# Looking through crystals that contain nitrogen for a suitable effective hole mass

The task is to find which of 10 crystals that contain nitrogen comes to an effective hole mass of 1.4 mₑ, allowing 0.1 mₑ. The candidates are calculated with BLYP in SIESTA 5.4.2, one at a time. A separate method, PBE, was used to relax the crystal structures before these calculations were made.

The minimum direct gap of each candidate is already known from earlier calculations and is listed in the table below.

```
candidate        minimum direct gap (eV)
ScInN2 (P3m1)                      1.254
Al4P3N (R3m)                       0.534
YGaIn3N5 (R3m)                     0.320
AlGaIn2N4 (Cm)                     0.910
Zr3Si3N8 (R3)                      2.453
ScGaIn3N5 (R3m)                    0.456
B4P3N (R3m)                        1.187
ScIn2BN4 (Pm)                      1.103
Si3N4 (P31c)                       4.870
Zr3Ge3N8 (R3)                      1.293
```

Among crystals that contain nitrogen, a larger minimum direct gap has mostly been found together with a larger effective hole mass in earlier results, so this helped decide which candidate to try next. The first calculation is for ScIn2BN4 and gives 0.8 mₑ. Since the result is below the target, a crystal with a larger minimum direct gap is chosen next. This is Zr3Si3N8, whose minimum direct gap is 2.453 eV, and it gives 1.9 mₑ. The result lies above the target, so ScInN2 is tried next, as its minimum direct gap is smaller (1.254 eV). It gives 0.5 mₑ. The result lies below the target, so Zr3Ge3N8 is tried next, as its minimum direct gap is larger (1.293 eV). It gives 1.4 mₑ. This is within the tolerance of the target, so this crystal is the one that was looked for.